For WO3 (P6/mmm), which biaxial strain in the (11-20) plane brings the strain normal to the plane to -0.67 %, give or take 0.07 %? We find out by running optB88-vdW in CP2K 2026.2. Calculations can be done at -2.4, -1.2, +1.2 and +2.4 % and at no other settings.

A first run at +1.2 % comes out at -0.34 %.

The current value is too high. From physics, a crystal that is stretched in a plane usually gets thinner across it, so the search moves on to +2.4 %. The result is -0.68 %. This lands close enough to -0.67 %, and we stop.